Dependence of the mean nearest-neighbour distance of CoCl2 (single layer) on biaxial strain in its plane

The question addressed is at which biaxial strain in its plane the mean nearest-neighbour distance of CoCl2 (single layer) comes to 2.470 Å, within 0.002 Å. It is answered with PET-OMat-S calculations in UPET 0.3.1. No settings other than 0, +1.2, +2.4 and +3.6 % can be used for runs.

The search is started at 0 %, where 2.441 Å is obtained.

Because stretching a crystal usually moves its atoms apart, and the value so far is too low, the search was moved to +2.4 %. A value of 2.460 Å was found.

By linear estimate, the target should be reached at about +3.7 %. The next run is therefore made at +3.6 %, which gives 2.471 Å.

The result is close enough to 2.470 Å, so the search is ended. In total, three runs were made.